For FeRuBi2O6 (R3), the question is which biaxial strain in the (11-20) plane gives a volume per atom of 11.889 Å³ within 0.020 Å³. It is answered with PBEsol calculations, run in VASP. Only the settings -3, -2, -1 and 0 % are available for runs.

At -3 %, the first run yields 11.783 Å³.

Here the value is too low, and stretching a crystal usually gives it more volume. This points to -1 % as the next setting, which yields 12.005 Å³.

A straight line through the last two runs reaches the target at about -2.0 %. The nearest available setting is -2 %, which gives 11.899 Å³.

This meets the target of 11.889 Å³ within the tolerance, and no further runs are needed.